# Finding the pressure that gives RuPbO3 (cubic perovskite) a wanted maximum atomic spin moment

The aim is to find the pressure at which RuPbO3 (cubic perovskite) has a maximum atomic spin moment of 0.928 μB, to within 0.010 μB. Runs are made with PBE in the unnamed plane-wave code. Only the following settings can be run: 0, 2.5, 5, 7.5 and 10 GPa.

Run 1 is at 7.5 GPa. It gives 0.832 μB.

That is lower than wanted, but from one run the direction is unclear. A run at 10 GPa gives 0.757 μB.

Drawing a straight line through the last two points puts the target near 4.3 GPa. We run at 5 GPa, the closest setting, and get 0.886 μB.

A linear estimate through the two latest runs points to about 3.4 GPa. Taking the nearest setting, 2.5 GPa, we obtain 0.931 μB.

This is within the tolerance, so the search stops here.